Using SevenNet-0+D3(BJ) in SevenNet 0.13.0, the formation energy of 12 crystals that contain magnesium is calculated one at a time until one comes to −2.0259 eV/atom, within 0.1000 eV/atom.

We already know the mean atomic mass of all the candidates. They are listed here:

| candidate | structure | mean atomic mass (u) |
|---|---|---|
| MgAl2O4 | Imma | 20.3 |
| MgIn2O4 | Imma | 45.4 |
| MgZnO2 | I4_1/amd | 30.4 |
| MgGa2O4 | Imma | 32.5 |
| SrMgHfTiO6 | Pmm2 | 43.4 |
| MgBr2 | CdI2 type | 61.4 |
| MgZnTe2 | Pmn2_1 | 86.2 |
| MgSn5O6 | P4mm | 59.5 |
| Mg4TeSe3 | P3m1 | 57.7 |
| MgHg3Se4 | Pm | 117.7 |
| Mg2SiO4 | P-3m1 | 20.1 |
| MgCdS2 | R3m | 50.2 |

What helps here is that, for crystals that contain magnesium, earlier results show a higher mean atomic mass mostly going with a higher formation energy. I picked candidates on that basis.

First came Mg2SiO4. Its formation energy came out at −2.8774 eV/atom. Too low, so the search moved to a higher mean atomic mass. The next candidate, MgIn2O4 with 45.4 u, gave −1.9960 eV/atom. That matches the target of −2.0259 eV/atom within the tolerance, so this is the crystal I was looking for. It took two runs to find it.